A search of zirconium-doped crystals that contain oxygen by substitution energy

The goal is to find which of 10 zirconium-doped crystals that contain oxygen has a substitution energy of 0.788 eV, within 0.080 eV. The substitution energy is calculated with SevenNet-l3i5 in SevenNet 0.13.0, one candidate at a time.

For each candidate, the distance to the site's neighbours is already known from earlier work. The table shows these values.

| candidate | crystal structure | defect | mean distance to neighbours (Å) |
|---|---|---|---|
| SrTiO3 | cubic perovskite | Zr-doped, cell of 35 atoms | 2.082 |
| GdO | zinc blende | Zr-doped, cell of 32 atoms | 2.078 |
| SrHfO3 | I4/mcm | Zr-doped, cell of 40 atoms | 2.111 |
| HfO2 | P4_2/nmc | Zr-doped, cell of 24 atoms | 2.098 |
| Ba2SrTi3O9 | P4mm | Zr-doped, cell of 30 atoms | 2.104 |
| Sc2AlGaO6 | R3 | Zr-doped, cell of 40 atoms | 2.143 |
| La2O3 | Ia-3 | Zr-doped, cell of 40 atoms | 2.181 |
| GdTaO4 | P2/c | Zr-doped, cell of 24 atoms | 2.139 |
| LaAlO3 | R-3c | Zr-doped, cell of 40 atoms | 2.634 |
| Hf2SiSnO8 | I-4m2 | Zr-doped, cell of 48 atoms | 1.950 |

The choice of candidate follows earlier results. For zirconium-doped crystals that contain oxygen, the distance to the site's neighbours and the substitution energy mostly rise together.

For the first run, I chose Zr-doped GdTaO4. Its calculated substitution energy is 1.110 eV.

Since the value is too high, the search moves to a smaller distance to the site's neighbours. The next candidate is Zr-doped SrHfO3, with 2.111 Å. It gives 0.811 eV.

This crystal meets the target. No further candidates need to be checked.